## Searching among crystals that contain silver for a crystal with a chosen density

The search covers 11 crystals that contain silver and looks for a density of 4.819 g/cm³, allowing 0.200 g/cm³. Candidates are calculated singly with PBEsol, using ABINIT 10.8.3. Each candidate's mean atomic mass is already known and serves as a guide. The values are listed below.

```
candidate,mean atomic mass (u)
InAgAu2Sn (P-6m2),147.1
In3AgAs2Se2 (P-4m2),95.0
Ti2Ag (I4/mmm),67.9
Al2CuAgSe4 (I-4),67.7
LiAg3 (I4/mmm),82.6
MgAgAuSn (F-43m),112.0
LiAg2Sn (Heusler),85.3
BaAgAs (P6_3/mmc),106.7
MgInAg2 (Heusler),88.7
AlCuAgPd (F-43m),76.2
AgGaS2 (I-42d),60.4
```

For crystals that contain silver, a higher mean atomic mass has mostly been found together with a higher density in earlier results. The search uses this to decide which candidate to calculate next.

The search starts with LiAg2Sn, and the calculation gives 8.053 g/cm³. This is too high, so the next candidate should have a lower mean atomic mass. The choice is AgGaS2, whose mean atomic mass is 60.4 u, and it gives 4.774 g/cm³. This crystal is therefore the one the search was looking for, and the search ends after two runs.